# Matching a prescribed net spin moment per atom within crystals with the rock-salt structure

This section identifies which of 11 crystals with the rock-salt structure has a net spin moment per atom of 2.27 μB, within 0.05 μB. The net spin moment per atom is calculated for one candidate at a time with LDA (VWN) in FLEUR MaX-R8.1. Before these calculations, the structures had been relaxed using PBE.

Values of density of states near the Fermi level for the candidates, obtained in earlier calculations, are collected in the table below.

| candidate | DOS within 0.2 eV of the Fermi level (states/eV per atom) |
|---|---|
| MnS | 0.61 |
| MnO | 0.54 |
| MnSe | 0.60 |
| MnTe | 0.76 |
| CrN | 1.31 |
| NiO | 0.99 |
| FeO | 0.70 |
| NdSe | 5.91 |
| NdS | 5.81 |
| NdTe | 8.16 |
| CoO | 2.02 |

The choice of candidates rests on a trend seen in earlier results for crystals with the rock-salt structure, where a higher density of states near the Fermi level mostly comes with a smaller net spin moment per atom.

The search begins with CoO, whose net spin moment per atom comes out as 1.42 μB. This is too low, so a crystal with a lower density of states near the Fermi level is taken next: MnO, whose density of states near the Fermi level is 0.54 states/eV per atom. It gives 2.31 μB. This crystal is therefore the one sought, and the search ends.